This entry searches 11 point defects in crystals that contain phosphorus for one with a change in volume per atom of 2.0 %, within 0.1 %. Candidates are calculated one by one with PBEsol in VASP 6.6.1. Known distance to the site's neighbours, taken from earlier calculations, per candidate:

| candidate | crystal structure | defect | mean distance to neighbours (Å) |
|---|---|---|---|
| WMoAs2P2 | Cm | 12.5% Te | 2.64 |
| Al8AsP7 | Cm | 6.25% Sn | 2.59 |
| Al2InP3 | P3m1 | Pb-doped, cell of 24 atoms | 2.68 |
| NbP | Fdd2 | 10% S, +0.75% biaxial strain in the (110) plane | 2.53 |
| GaIn3P4 | Pmm2 | Pb-doped, +1.5% biaxial strain in the (001) plane, cell of 32 atoms | 2.70 |
| TiCdAsP | R3m | 25% O | 2.33 |
| Nb4AsP3 | Pmm2 | 25% Zr, −2% biaxial strain in the (001) plane | 2.62 |
| AlGa3P4 | P-4m2 | 16.7% Zn | 2.34 |
| Ga3InB2P6 | P3m1 | Al-doped, cell of 36 atoms | 2.31 |
| AlGa3In2P6 | Cm | 16.7% Si | 2.46 |
| GaIn3Sb3P | Pmm2 | Hg-doped, cell of 32 atoms | 2.76 |

Among point defects in crystals that contain phosphorus, those with a larger distance to the site's neighbours mostly have a larger change in volume per atom. The search uses this. The first candidate is AlGa3P4 with 16.7% Zn. Its change in volume per atom is -0.5 %. This is too low. The next candidate is AlGa3In2P6 with 16.7% Si, whose distance to the site's neighbours is larger, at 2.46 Å. It gives 1.4 %. By a straight line through the two latest results, the target lies near a distance to the site's neighbours of 2.50 Å. NbP with 10% S is closest among the rest, at 2.53 Å, and gives -0.1 %. NbP with 10% S goes against the rule of thumb. Its result is further from the target. The distance to the site's neighbours alone does not decide. The search continues. We need to go up, so we try WMoAs2P2 with 12.5% Te, whose distance to the site's neighbours of 2.64 Å is larger. The calculation gives 2.1 %. This is the one that was looked for, with the target of 2.0 % met.